Dependence of the refractive index at 589 nm with excitons of CO2 (Pbcn) on pressure

At which pressure does the refractive index at 589 nm with excitons of CO2 (Pbcn) come to 1.59, within a tolerance of 0.01? This is established through calculations with HSE06+BSE using VASP. Prior to these calculations, the structures were relaxed with HSE06+D3. Calculations can be performed only at the following settings: 0, 1.5, 3 and 4.5 GPa.

The starting point is 1.5 GPa, which gives 1.55.

The result lies below the target. Since one run alone does not show which way to go, a further calculation follows at 0 GPa. It yields 1.49.

A straight line through the last two runs reaches the target at about 2.5 GPa. The nearest available setting is 3 GPa, which gives 1.59.

This value lies within the tolerance, and the search concludes.